Crystals that contain cobalt: looking for a chosen shear modulus

The question now is which of 13 crystals that contain cobalt has a shear modulus of 101 GPa, to within 2 GPa. I calculate the shear modulus with LDA in CP2K, one candidate at a time.

The table below lists the formation energy of every candidate, taken from earlier calculations.

```
candidate              formation energy (eV/atom)
ZrTiCo2Bi2 (P-4m2)                        -0.3898
CoGe (P2_13)                              -0.2297
Al3CoCu (P3m1)                            -0.4378
ZrTiCo2Sb2 (P-4m2)                        -0.7254
CoSi (P2_13)                              -0.6507
CdCoSb2S2 (Pm)                            -0.2757
TiCoBi (half-Heusler)                     -0.3292
CoGe2 (fluorite)                          -0.1435
GaCo (CsCl type)                          -0.3091
CoNiGe4 (R-3m)                            -0.1492
TiCoAs (half-Heusler)                     -0.9368
ZrCoAs (half-Heusler)                     -0.9683
Co2NiTe4 (spinel)                         -0.1404
```

Earlier results tell me that, for crystals that contain cobalt, the shear modulus mostly goes down when the formation energy goes up. This guides which candidate I try next.

I start with TiCoBi, whose shear modulus comes out at 59 GPa. The value falls short, so I look for a lower formation energy and pick ZrTiCo2Sb2, at -0.7254 eV/atom. Its result is 84 GPa. The result is too low. The next candidate should have a lower formation energy, so I take TiCoAs, with -0.9368 eV/atom, and obtain 102 GPa. That is within the tolerance, so this is the crystal I was looking for.